The aim here is to find the share of Te replaced by S at which the formation energy of WMoTe4 (single layer) reaches -0.39 eV/atom, to within 0.04 eV/atom. This was done with calculations using PBE in VASP 6.6.1. Because the available runs cover just 0, 25, 50, 75 and 100 %, the question can only be answered to the resolution of these settings.

A first run was made at 0 %, and the result is -0.17 eV/atom. The first run used the setting at one end of the available range, and the value it gave was too high. This meant that only the settings on one side of it were left to try, so the next run used 25 %, which gave -0.31 eV/atom.

The last two runs, joined by a straight line, point to about 39 %. At 50 %, the closest setting to that, the value is -0.50 eV/atom. No setting gave a result within the tolerance. The target of -0.39 eV/atom lies between the results for 25 % and 50 %, which are neighbouring settings, but neither is close enough. The nearer of the two is 25 %, with -0.31 eV/atom, and a straight line between the two results reaches the target at about 36 %.